**Searching crystals that contain arsenic for a crystal with a chosen density**

One of 15 crystals that contain arsenic is wanted with a density of 5.346 g/cm³, within 0.070 g/cm³. Candidates are calculated one at a time with r2SCAN, using the unnamed code.

What is known beforehand is the mean atomic mass of each crystal, listed in the table below.

| candidate | mean atomic mass (u) |
|---|---|
| MgAl2As2 (R-3m) | 46 |
| GaInAsP (Pmm2) | 73 |
| AlGa4Sb3As2 (Cm) | 82 |
| Ga3As2P (P3m1) | 65 |
| AlGa10InAs2P10 (P1) | 54 |
| AlGa3As2P2 (P-1) | 56 |
| MgZr2As3Cl (P4/mmm) | 67 |
| BaNi2As2 (I4/mmm) | 81 |
| Ga3As2P (Cmc2_1) | 65 |
| AlGa5SbAs5 (P3m1) | 73 |
| Cs3Rb2Ca2As3 (Imm2) | 87 |
| Ga2InAs3 (P3m1) | 80 |
| Al6SbAsP4 (Cm) | 40 |
| RbZn4As3 (P4/mmm) | 71 |
| Al2GaSbAs2 (P3m1) | 66 |

For crystals that contain arsenic, previous calculations show that those with a higher mean atomic mass usually also have a higher density, and the search makes use of this trend.

The first candidate is Al2GaSbAs2, and its density comes out at 4.379 g/cm³. Since the value is below the target, the search moves to a crystal with a higher mean atomic mass, namely BaNi2As2 (81 u), which gives 6.690 g/cm³. The value lies above the target. A lower mean atomic mass is needed, and MgZr2As3Cl, with 67 u, gives 4.993 g/cm³. A linear estimate places the target at a mean atomic mass of around 70 u, so the next candidate is RbZn4As3, whose mean atomic mass is 71 u. It gives 5.293 g/cm³. This result is close enough to the target of 5.346 g/cm³, which makes this crystal the one sought.